Screening crystals of two elements by band gap

Here is the search for a band gap of 4.763 eV, within 0.200 eV, among 11 crystals of two elements. The band gap was calculated for one candidate at a time, with PBE+D4 in CP2K 2026.2. I should mention that the crystal structures were relaxed beforehand with PBE, not with the method used here.

The mean atomic mass of each candidate, which was already available, is shown in the table that follows.

| candidate | mean atomic mass (u) |
|---|---|
| Ga2Se3 (Cc) | 75.27 |
| AlAs (zinc blende) | 50.95 |
| LuGa3 (Cu3Au type) | 96.03 |
| TeO3 (R-3c) | 43.90 |
| Si3N4 (P31c) | 20.04 |
| Si3N4 (Fd-3m) | 20.04 |
| BaO (rock salt) | 76.66 |
| LaSe (rock salt) | 108.94 |
| MgO (rock salt) | 20.15 |
| LuTl3 (Cu3Au type) | 197.03 |
| In2O3 (Ia-3) | 55.53 |

Among crystals of two elements, a higher mean atomic mass usually goes with a smaller band gap, at least in earlier results. That steered which candidates I picked. BaO was calculated first and gave a band gap of 2.110 eV. Being below the target, this pointed towards a lower mean atomic mass, so I took Si3N4 (P31c) next, with a mean atomic mass of 20.04 u, and got 4.717 eV. This crystal fits the target, so no further candidates needed checking.